Target: a volume per atom of 9.90 Å³, within 0.20 Å³, among 16 crystals that contain cobalt. Each candidate is calculated separately with PBEsol in VASP 6.6.1.

Each candidate's mean atomic mass is already available. The list:

\begin{tabular}{lrr}
\hline
candidate & structure & mean atomic mass (u) \\
\hline
Co3NiC2 & Pm & 43 \\
Ba2MnCoO6 & P4/mmm & 48 \\
Co2GeO4 & spinel & 36 \\
CoCu3 & C2/m & 62 \\
NbCoSi & P-62m & 60 \\
Fe2CoPt & Cmcm & 91 \\
V4CoRu & P4/mmm & 61 \\
TaCo & WC type & 120 \\
Co6Cu5Ru3 & P3m1 & 70 \\
CoNiSi2Ge2 & P4/mmm & 53 \\
CdFe2Co4Si & R-3m & 61 \\
CoNi3Pt2Si6 & P4mm & 66 \\
MnCoNi2 & P3m1 & 58 \\
CoIr3 & Pmmm & 159 \\
CoPt5Si2Ge & Pm & 129 \\
CoNi2O3 & P-3m1 & 37 \\
\hline
\end{tabular}

Past results on crystals that contain cobalt point one way. A higher mean atomic mass usually comes with a larger volume per atom, and that helps decide what to try.

1. First candidate: Ba2MnCoO6. Its volume per atom comes out at 11.69 Å³.
2. The result is above the target, so the next candidate should have a lower mean atomic mass. Co2GeO4 has 36 u and comes out at 9.99 Å³.

That is the one. Finished after two runs.